**Hf2GeSnO8 (Immm): solving for the strain along [100] under uniaxial stress at a wanted minimum direct gap**

Calculations with HSE06@PBE in GPAW 26.7.0 were used to find the strain along [100] under uniaxial stress at which the minimum direct gap of Hf2GeSnO8 (Immm) is 3.694 eV, within 0.010 eV. Structures were not relaxed at this level but taken from a PBEsol relaxation. Only -2.4, -1.2, 0, +1.2 and +2.4 % can be run, and nothing in between.

First run, at 0 %: 3.838 eV. Too high. With a single point the direction is unknown, so a second run at +1.2 %: 3.769 eV. The last two runs, joined by a straight line, reach the target at roughly +2.5 %. At +2.4 %, the nearest possible setting, the result is 3.697 eV. The target was 3.694 eV, and this result is within the tolerance, which ends the search.